For Zr6VTe2 (P-62m), the share of Zr replaced by Sc is varied until the maximum zone-centre vibration frequency reaches 278 cm⁻¹ within 1 cm⁻¹. Each run is a PET-MAD-S 1.6 calculation in UPET 0.3.1. Results are available for 16.7, 66.7, 83.3 and 100 %, and nowhere in between.

Starting at 16.7 % gives a value of 260 cm⁻¹. Starting from an end of the range produced a value that was too low, so all remaining candidates lie on one side. Next in line is 83.3 %, with a result of 285 cm⁻¹. A linear estimate from the previous two runs gives about 65 %. Next comes 66.7 %, the nearest available setting, with 278 cm⁻¹. With the target of 278 cm⁻¹ met within the tolerance, the search ends.